The candidates are 14 crystals that contain indium. The goal is a band gap of 0.434 eV, within 0.090 eV. We calculate the band gap of one candidate after another, with LDA in CP2K. All structures had been relaxed with PBEsol first. That is a different method from the one used here.

Each candidate's mean atomic mass is known in advance. It is given below.

| candidate | mean atomic mass (u) |
|---|---|
| Sc3AlIn2N6 (P31m) | 39.63 |
| InN (zinc blende) | 64.41 |
| InP (zinc blende) | 72.90 |
| ScAlGa2In2N6 (Cm) | 43.76 |
| YInN2 (Cmmm) | 57.94 |
| Y6ScInN8 (R-3m) | 50.33 |
| YInO3 (R32) | 50.34 |
| GaInB2N4 (P4/mmm) | 32.77 |
| GaIn2As3 (P3m1) | 87.35 |
| Al3InN4 (Pm) | 31.47 |
| LaIn2Ni (Cmmm) | 106.81 |
| Al3InP4 (Pm) | 39.96 |
| Ga5InP6 (Pmm2) | 54.11 |
| Al3In3As5P (Cm) | 69.25 |

Earlier results for crystals that contain indium show that a higher mean atomic mass mostly goes with a smaller band gap. We use this to choose. The first candidate is GaIn2As3. Its band gap comes out as 0.000 eV. That is too low. So a crystal with a lower mean atomic mass is next: InP, with 72.90 u. It gives 0.399 eV. So this is the crystal we wanted. It meets 0.434 eV.